The task: find the biaxial strain in the (010) plane at which VWN2 (Imm2) has a density of 11.70 g/cm³, give or take 0.03 g/cm³. Calculations with PET-OMAD-S, run in UPET 0.3.1, will answer it. In this tutorial, the only settings we can run are -2, -1, 0, +1 and +2 %.

The first calculation, at 0 %, gives 11.77 g/cm³. So far the value is too high. Since stretching a crystal usually lowers its density, the next setting should lie on the side this points to, so we try +1 %. It gives 11.61 g/cm³. Here no available setting hits the target. Between 0 % and +1 %, two neighbours, the results fall on either side of 11.70 g/cm³, and both miss the tolerance. The nearest result comes from 0 %: 11.77 g/cm³. A straight-line estimate puts the target at about +0.4 %.